Which of 13 crystals that contain ruthenium has a density of states near the Fermi level of 0.656 states/eV per atom? A deviation of up to 0.030 states/eV per atom is accepted. The density of states near the Fermi level is computed with PBE in Quantum ESPRESSO 7.5, for one crystal after another. The table below gives the known mean nearest-neighbour distance of each candidate. The values are taken from earlier calculations.

```
candidate	structure	mean nearest-neighbour distance (Å)
ScRuP	P-62m	2.5326
Y2AlRuO6	Fm-3m	2.0277
PdRuSi	P-62m	2.4247
TaRuPb2O6	Fm-3m	2.1733
Zr3RuN4	P-6m2	2.2543
Ti2RuBiO6	R3	2.0286
Ru2Mo2P3C	P3m1	2.3416
NbRu2Mo	I4/mmm	2.7608
ZrRuN2	P-3m1	2.2142
TaNbPtRu5	Pmm2	2.7433
Sc2Cu3Ru3C2	Pmmm	2.1586
RhRu	R-3m	2.6970
CuRu	C2/m	2.5041
```

For crystals that contain ruthenium, earlier results show a trend. Where the mean nearest-neighbour distance is larger, the density of states near the Fermi level is mostly higher. The choice of candidates follows this trend.

The first candidate is Sc2Cu3Ru3C2. Its density of states near the Fermi level comes out as 0.416 states/eV per atom. The value falls short of the target. A crystal with a larger mean nearest-neighbour distance is chosen next: Ru2Mo2P3C, at 2.3416 Å. It gives 0.669 states/eV per atom. The target of 0.656 states/eV per atom is met by Ru2Mo2P3C, with 0.669 states/eV per atom.